We need the biaxial strain in the (001) plane that brings the density of MgF2 (rutile) to 3.21 g/cm³, within 0.01 g/cm³. Runs are made with PBEsol in VASP. Results can be obtained only for -1, -0.5, 0, +0.5 and +1 %.

We begin at 0 % and get 3.17 g/cm³.

The last result was too low. The next step follows because stretching a crystal usually lowers its density. It is −1 %, which gives 3.21 g/cm³.

This is within the tolerance. The search ends after two runs.